# Data on BaLiP (P-62m): volume per atom versus biaxial strain in the (0001) plane

At which biaxial strain in the (0001) plane does the volume per atom of BaLiP (P-62m) come to 25.09 Å³, within 0.04 Å³? The question was answered with PBEsol calculations carried out in the unnamed plane-wave code. Runs are available at 0, +0.8, +1.6 and +2.4 % and at no other settings, which means the setting in question can only be one of these.

The initial run is made at 0 % and gives 24.82 Å³. It is known that stretching a crystal usually gives it more volume. With the current value too low, this pointed the search toward +1.6 %, and the run there gave 25.32 Å³. From a straight line through the last two runs, the target should be reached at about +0.86 %. The next run is therefore made at +0.8 %, the nearest setting available, and gives 25.07 Å³. Since the value is within the tolerance, the search ends at this run, having used three runs in total.

The table below lists every run described above, in the order in which it was carried out.

<table>
<tr><th>strain (%)</th><th>volume per atom (Å³)</th></tr>
<tr><td>0</td><td>24.82</td></tr>
<tr><td>1.6</td><td>25.32</td></tr>
<tr><td>0.8</td><td>25.07</td></tr>
</table>